**Search over pressure for a set mean nearest-neighbour distance in TiAl3 (I4/mmm)**

The aim is to find the pressure at which the mean nearest-neighbour distance of TiAl3 (I4/mmm) reaches 2.622 Å, to within 0.002 Å. Calculations with LDA in CP2K are used for this. Runs can be performed only at 0, 1.5, 3 and 6 GPa.

The search starts at 0 GPa, which gives 2.664 Å.

The value so far is too high. Since pressure usually brings the atoms closer together, the next setting is 3 GPa, which gives 2.642 Å.

By a linear estimate the target lies at about 5.7 GPa. The nearest setting is 6 GPa, and it returns 2.623 Å.

With 2.623 Å at 6 GPa, the target of 2.622 Å is reached after three runs.